HfSi3C4 (P3m1): mean nearest-neighbour distance controlled by pressure

Target: a mean nearest-neighbour distance of 1.9036 Å ± 0.0020 Å for HfSi3C4 (P3m1). Setting varied: pressure. Method: r2SCAN, run in VASP. The accessible settings are limited to 0, 5, 10, 15 and 20 GPa.

First run: 0 GPa, giving 1.9309 Å.

The result so far is too high. As pressure usually brings the atoms closer together, the search moves to 10 GPa, which yields 1.9043 Å.

This lies within the tolerance of the target, so no further run is needed. Total: two runs.